Calculations with r2SCAN in VASP are used to find which of 11 crystals of space group P4/mmm that contain oxygen has a bulk modulus of 184.0 GPa to within 3.0 GPa, treating one candidate at a time.

The following table gives, for each candidate, the mean nearest-neighbour distance taken from earlier calculations.

| candidate | mean nearest-neighbour distance (Å) |
|---|---|
| KLaSn2O6 | 2.19 |
| SrCuO2 | 2.12 |
| BaSbPO2 | 2.39 |
| SrAgO2 | 2.25 |
| Ba6SiGeO2 | 2.90 |
| WS2O | 2.12 |
| SrAuO2 | 2.26 |
| Ba2InSbO6 | 2.19 |
| LuBi2ClO4 | 2.38 |
| WSO2 | 2.01 |
| BaCaZr2O6 | 2.24 |

Earlier results show a trend for crystals of space group P4/mmm that contain oxygen: those with a larger mean nearest-neighbour distance mostly have a lower bulk modulus. Candidates are chosen with this in mind.

The first candidate is Ba6SiGeO2, with a calculated bulk modulus of 42.8 GPa.

Because the result lies below the target, the choice falls on a crystal with a smaller mean nearest-neighbour distance, namely SrCuO2 (2.12 Å). The calculated value is 123.5 GPa.

The result lies below the target. Moving to a smaller mean nearest-neighbour distance, the next candidate is WSO2 (2.01 Å), which gives 185.1 GPa.

With this result inside the tolerance, the search identifies this crystal as the one sought.